### Selecting among crystals that contain silicon by formation energy

This part of the data set looks for a crystal among 10 crystals that contain silicon whose formation energy is -1.6605 eV/atom, to within 0.0900 eV/atom. Candidates are calculated one after the other with MACE-MPA-0 in MACE. The table below shows the volume per atom of every candidate, as known from earlier calculations.

```
candidate          volume per atom (Å³)
SiSn3O8 (Cmmm)                     11.3
Ni8Si7Ge (R3)                      11.4
Si5C (C2/m)                        16.9
Hf2SiGeO8 (Imm2)                   10.7
MoSiGe (P4mm)                      14.5
Si3Ge3SnC (Cm)                     19.7
HfSi7C8 (R3m)                      11.2
ZrSi3Ge5Pb (Imm2)                  24.8
Zr6AlSiC4 (P-6m2)                  15.6
SiGe (Pnma)                        21.9
```

For crystals that contain silicon, earlier results show that the volume per atom and the formation energy mostly rise together, with a larger volume per atom usually meaning a higher formation energy. This pattern guided which candidates were tried.

Calculating Ni8Si7Ge first yields a formation energy of -0.4192 eV/atom.

Since the value lies above the target, the search moves to a smaller volume per atom and takes Hf2SiGeO8 (10.7 Å³), which yields -2.8755 eV/atom.

That result is too low, so the next candidate is a crystal with a larger volume per atom: SiSn3O8, whose volume per atom is 11.3 Å³. It gives -1.9961 eV/atom.

The search therefore closed without finding a suitable crystal. Both the rule that guided it and the values obtained so far suggest a volume per atom between 11.3 Å³ and 11.4 Å³, yet none of the candidates still untried lies within those bounds. The value for SiSn3O8, -1.9961 eV/atom, was the closest one reached.